### The volume per atom of CuPd (CsCl type) and the biaxial strain in the (111) plane needed to hit the target

To see where the volume per atom of CuPd (CsCl type) comes to 13.421 Å³ within 0.010 Å³, I varied the biaxial strain in the (111) plane and calculated each case with HSE06 in the unnamed plane-wave code. The settings available to me are -1.5, -1, -0.5 and 0 %, and nothing in between.

The first calculation was at -1.5 %. It came out at 13.245 Å³.

The last result was too low, and since stretching a crystal usually gives it more volume, -0.5 % was the sensible next setting. That run gave 13.425 Å³.

Close enough to the target, so I stopped here.